## Adjusting strain along [1-100] under uniaxial stress to obtain a given density for GaInSe2 (R3m)

Using VASP with rev-vdW-DF2, I determine at which strain along [1-100] under uniaxial stress the density of GaInSe2 (R3m) is 5.22 g/cm³, to within 0.01 g/cm³. I can run the calculations only at the following settings: 0, +1.5, +3 and +4.5 %.

I begin with a run at +1.5 % and obtain 5.18 g/cm³.

So far the value is too low. It is known that stretching a crystal usually lowers its density. I therefore choose 0 % as the next setting and obtain 5.22 g/cm³. This is close enough to 5.22 g/cm³, so no further run is needed.